At what pressure does the density of In2PI (P-6m2) reach 4.523 g/cm³, within 0.060 g/cm³? We answer this with rev-vdW-DF2 calculations in VASP. Pick from 0, 1, 2 and 4 GPa. Those are the only settings we can run.

Our first setting is 0 GPa. It gives 4.218 g/cm³.

The last value was too low. Since pressure raises the density, the right move is toward 1 GPa. The result there is 4.521 g/cm³. That is within the tolerance, so the search stops here.